Calculations with PBE in VASP 6.6.1 are used to determine the biaxial strain in the (001) plane at which CrMoN2 (Pmm2) attains a density of 7.872 g/cm³, to within 0.020 g/cm³. It should be kept in mind that the available settings are restricted to -1, 0, +1 and +2 %, and no calculation can be performed between or beyond them.

The first run, at 0 %, gives 7.943 g/cm³.
It is known that stretching a crystal usually lowers its density. With the current value too high, this fixes the side on which the search must continue, and the run with +2 % returned 7.720 g/cm³.
Taking the last two results as lying on a straight line gives an estimate of about +0.6 % for the target. The closest setting available is +1 %, where the calculation gives 7.831 g/cm³.
The search therefore stops here. The target value 7.872 g/cm³ lies between the results for the adjacent settings 0 % and +1 %, but both miss it by more than the tolerance allows. The better of the two is +1 %, with 7.831 g/cm³, while a straight line through both results meets the target at approximately +0.6 %.